To find which of 12 crystals of three elements has a minimum direct gap of 2.464 eV within 0.100 eV, candidates are calculated one at a time with PBE+D3(BJ) in GPAW. The calculations start from structures that had already been relaxed with PBE.

The table below gives the mean atomic mass of every candidate, which is known in advance.

| candidate | structure | mean atomic mass (u) |
|---|---|---|
| Cu2SnO3 | Cc | 48.97 |
| Cd3SeS2 | P3m1 | 80.05 |
| Zn2CdS3 | Imm2 | 56.56 |
| AlIn3P4 | Amm2 | 61.92 |
| AlGa5N6 | R3 | 38.30 |
| Al2SeS | Pmn2_1 | 41.25 |
| AlGa3O6 | R3 | 33.21 |
| Zn3Sn2O5 | Imm2 | 51.36 |
| Ge2SiN4 | Imma | 32.77 |
| Be2SeS | P-4m2 | 32.26 |
| Li6Br3N | C2/m | 29.54 |
| ZnBe3O4 | Amm2 | 19.55 |

In earlier results for crystals of three elements, mean atomic mass and minimum direct gap have mostly moved in opposite directions, a higher mean atomic mass going with a smaller minimum direct gap. This helps decide which candidate to try.

For the first candidate, Ge2SiN4, the result is 2.260 eV.

That is too low, so a crystal with a lower mean atomic mass comes next: Li6Br3N, whose mean atomic mass is 29.54 u. It gives 2.464 eV.

This crystal is the one that was looked for, so the search ends after two runs.